The question for this entry: at which strain along [110] under uniaxial stress does the mean nearest-neighbour distance of In4Ni3Sn (P4mm) reach 2.7698 Å, within 0.0008 Å? We answer it with SevenNet-0 calculations in SevenNet 0.13.0. The setup allows runs at 0, +0.75, +1.5 and +2.25 % and at nothing in between.

A first calculation at 0 % yields 2.7814 Å.

Because the first run already used an extreme setting and its value was too high, the search can only move in one direction. We tried +1.5 % next, which gives 2.7701 Å.

That is close enough to 2.7698 Å to count, so the search ends after two runs.